## A worked search: band gap across crystals that contain indium

Here we search among crystals. There are 12 crystals that contain indium to choose from. We want a band gap of 2.18 eV (within 0.06 eV). Each calculation uses GPAW with HSE06@PBE and covers one candidate. Before these calculations, each structure was relaxed with PBE. Each candidate's mean atomic mass is known in advance. The table gives it:

```
candidate            mean atomic mass (u)
BaSr3In4O10 (P1)                       57
InSb3Te4Se2 (Cm)                      115
Al3In3As2P4 (Cm)                       58
AlInCdO4 (R3m)                         45
BaSrTaInO6 (I4/mmm)                    62
Ga2InBN4 (Pm)                          40
In3ICl2 (P-6m2)                        90
GaInAsP (Pmc2_1)                       73
Ga3In3WO12 (R3)                        49
GaIn2P3 (Cc)                           65
Cs6InAs3 (P2_1/m)                     114
InBiTeS2 (Imm2)                       103
```

We can use a trend seen in crystals that contain indium. Those with a higher mean atomic mass mostly have a smaller band gap.

The first candidate is Al3In3As2P4. Its band gap comes out at 1.88 eV.

Since the value is too low, a crystal with a lower mean atomic mass is chosen next. This is Ga3In3WO12, with 49 u, and it gives 3.36 eV.

A linear estimate from the last two results points to a mean atomic mass near 56 u. The closest remaining candidate is BaSr3In4O10, with 57 u. Its result is 2.19 eV.

We have found the crystal we were looking for. The search is over.